# Selecting by mean nearest-neighbour distance among crystals of the CsCl type

Among 12 crystals of the CsCl type, I wanted to find one with a mean nearest-neighbour distance of 3.04 Å, allowing 0.03 Å. Rather than calculating all of them, I computed the mean nearest-neighbour distance with PET-OMat-S in UPET for one candidate after another.

The table below gives the mean atomic mass of every candidate, which was known before the search began.

```
candidate  mean atomic mass (u)
TlSe                     141.68
LaCd                     125.66
TiFe                      51.86
RuGe                      86.85
TlCl                     119.91
YAu                      142.94
TaAg                     144.41
NbMo                      94.43
LaHg                     169.75
GaFe                      62.78
AuW                      190.41
ZrRh                      97.07
```

My choice is guided by earlier results for crystals of the CsCl type, in which those with a higher mean atomic mass mostly also show a larger mean nearest-neighbour distance.

The search starts with NbMo. Its mean nearest-neighbour distance is 2.80 Å.

The result is below the target. Moving to a higher mean atomic mass, I took LaCd, at 125.66 u, which gives 3.41 Å.

The straight line through the previous two points meets the target at a mean atomic mass near 106.72 u. I chose ZrRh, at 97.07 u, as the nearest remaining candidate and found 2.85 Å.

From the last two results, a linear estimate gives a mean atomic mass of about 106.77 u for the target. The candidate left with the closest mean atomic mass is TlCl (119.91 u), and it gives 3.38 Å.

In all, I made four runs in this search. On the evidence of those runs and of the rule by which candidates were chosen, the crystal I was seeking should have a mean atomic mass between 97.07 u and 119.91 u, but no candidate left untried lies in that interval. The closest value among my results was 2.85 Å, obtained for ZrRh.